We want the share of Si replaced by Ge at which W2MoSi6 (C222) has a density of 10.27 g/cm³. A tolerance of 0.10 g/cm³ is allowed. The runs use PET-MAD-S 1.6+D3(BJ) in UPET 0.3.1. Only 0, 33.3, 50, 83.3 and 100 % can be used as settings.

The first run is at 33.3 %. It gives 9.80 g/cm³. The result lies below the target. To see which way to move, we run at 0 %. The value there is 8.94 g/cm³. A straight line through the last two runs reaches the target at about 51 %. The nearest available setting is 50 %. It gives 10.20 g/cm³. This is within the tolerance. The search ends after three runs.